For Mg2SnS3 (P-3m1), I need the thickness of a film with (10-10) faces that brings the mean nearest-neighbour distance to 2.5008 Å, within 0.0050 Å. The runs use PBEsol in the unnamed code. My choice is limited to 6.6, 9.8, 13.1 and 16.4 Å.

The first run, at 9.8 Å, gives 2.4827 Å.

Too low. One run does not show which way to go, so I try 13.1 Å. It gives 2.4996 Å.

This result is within the tolerance, so no further runs are needed.